### Targeting a prescribed band gap of LaTeCl (P4/nmm) via the strain along [110] under uniaxial stress

Objective: the strain along [110] under uniaxial stress at which LaTeCl (P4/nmm) has a band gap of 0.42 eV, to within 0.01 eV. Method: PBEsol as implemented in VASP. Calculations are available only at the following settings: -3.6, -2.4, -1.2 and 0 %.

An initial run at 0 % gives 0.44 eV. An extreme setting was tried first. Its result was too high, which leaves only the settings on one side of it. Of these, −2.4 % is run next and gives 0.36 eV. The target lies between the results at −2.4 % and 0 %. The intermediate setting −1.2 % gives 0.42 eV. This lies within the tolerance, and the search ends.